This work finds, by PBEsol calculations with VASP, the strain along [010] under uniaxial stress for which the volume per atom of TiAlBi2O6 (Amm2) equals 11.80 Å³ to within 0.01 Å³. We considered exclusively the values -2, -1, 0, +1 and +2 %.

Initially, at -2 %, the value is 11.73 Å³.

Physical reasoning sets the next step: stretching a crystal usually gives it more volume. As the value is too low, the search continues at 0 % and obtains 11.84 Å³.

Following a straight line through the latest pair of runs points to roughly -0.7 %. The calculation at -1 % returns 11.78 Å³.

Between the adjacent settings -1 % and 0 %, the results enclose the target of 11.80 Å³. Neither lies within the tolerance, however. The best available setting is -1 %, giving 11.78 Å³. A linear estimate puts the target at roughly -0.7 %.